Calculations with EAM, run in LAMMPS 22 Jul 2025, are used here to find the share of Cu replaced by Ag that brings the density of AlNiCu3 (Cm) to 7.6 g/cm³ within 0.1 g/cm³. The search is confined to 0, 33.3, 50, 83.3 and 100 %, as these are the only settings at which runs can be made.

The first run, at 83.3 %, gives 8.3 g/cm³.
Too high, then. To learn which way the value moves, a second calculation at 50 % follows, and it yields 7.8 g/cm³.
A linear estimate puts the target at about 37 %. With 33.3 % as the closest available setting, the calculation returns 7.6 g/cm³.
That is within the tolerance, so the search ends after three runs.